### A target formation energy among crystals that contain titanium

Which of 13 crystals that contain titanium has a formation energy of -0.429 eV/atom, within 0.060 eV/atom? We calculate the formation energy one candidate at a time with r2SCAN in the unnamed plane-wave code. We start from the mean nearest-neighbour distance of each candidate, known from earlier calculations:

```
candidate   structure  mean nearest-neighbour distance (Å)
Ti2VCN2        I4/mmm                               2.0781
ZrTiN          Pmn2_1                               2.1430
TiMnCo4Sn2     P4/mmm                               2.5995
TiMoSi         I4_1md                               2.4241
TiTa2NbN4       I-4m2                               2.1663
TiMo8          I4/mmm                               2.7096
TiVSi3Ge         C222                               2.5120
TiAlW           P-6m2                               2.6323
TiNbAlC         P-3m1                               2.3285
Ti4BN3          Pm-3m                               2.1447
Ti4Mo3N7         C2/m                               2.0858
Ti2Ni3S2         R-3m                               2.2847
Ti2N           rutile                               2.0717
```

We choose candidates with one rule in mind: in earlier results for crystals that contain titanium, those with a larger mean nearest-neighbour distance mostly had a higher formation energy.

Candidate one: Ti4BN3. Result: -1.637 eV/atom. The result is below the target, which points to a crystal with a larger mean nearest-neighbour distance. For TiMnCo4Sn2, with a mean nearest-neighbour distance of 2.5995 Å, the value obtained is -0.271 eV/atom. Following a straight line through the last two points, we look for a mean nearest-neighbour distance near 2.5469 Å. That leads to TiVSi3Ge (2.5120 Å), with a result of -0.398 eV/atom. That matches the target within the tolerance. This crystal is the one we were looking for.